Finding a crystal with a chosen band gap among crystals that contain gallium

Calculations with r2SCAN in the unnamed code are used to find, among 15 crystals that contain gallium, one whose band gap is 0.50 eV within 0.09 eV. Candidates are taken one at a time.

The following table lists the volume per atom of the candidates, drawn from calculations carried out earlier.

```json
[
  {"candidate": "YScAlGaN4 (Pm)", "volume per atom (Å³)": 13.285},
  {"candidate": "AlGa3As3N (P3m1)", "volume per atom (Å³)": 19.846},
  {"candidate": "GaIn2Sb2As (P3m1)", "volume per atom (Å³)": 30.883},
  {"candidate": "Al5GaN6 (P31m)", "volume per atom (Å³)": 10.565},
  {"candidate": "Al2GaIn3N6 (P31m)", "volume per atom (Å³)": 13.093},
  {"candidate": "Al2GaBSb2As2 (Cm)", "volume per atom (Å³)": 23.143},
  {"candidate": "MnGaPt2 (Heusler)", "volume per atom (Å³)": 14.795},
  {"candidate": "Ga2SbN (R3m)", "volume per atom (Å³)": 19.207},
  {"candidate": "YAlGa2N4 (R3m)", "volume per atom (Å³)": 10.387},
  {"candidate": "Al4GaP5 (Imm2)", "volume per atom (Å³)": 20.502},
  {"candidate": "Ga5In3Sb8 (I-4m2)", "volume per atom (Å³)": 31.243},
  {"candidate": "GaIn5SbP5 (P3m1)", "volume per atom (Å³)": 26.280},
  {"candidate": "Ga4SbAs2P (Pmm2)", "volume per atom (Å³)": 23.479},
  {"candidate": "GaCuTeSe (I2_12_12_1)", "volume per atom (Å³)": 24.531},
  {"candidate": "Al2Ga2AsPN2 (P2)", "volume per atom (Å³)": 15.585}
]
```

The choice is guided by earlier results for crystals that contain gallium: within that group, those with a larger volume per atom mostly show a smaller band gap.

The search starts with Ga5In3Sb8, which gives 0.00 eV. Too low, so the search moves to a smaller volume per atom. GaIn5SbP5, at 26.280 Å³, yields 0.00 eV. This is too low, so the next candidate has a smaller volume per atom: Ga4SbAs2P, with 23.479 Å³. It gives 0.65 eV. Joining the last two results by a straight line gives a volume per atom of about 24.125 Å³ for the target. GaCuTeSe, with 24.531 Å³, is the closest of those remaining and gives 0.54 eV. Being within the tolerance, this crystal satisfies the search, and no further candidates are examined.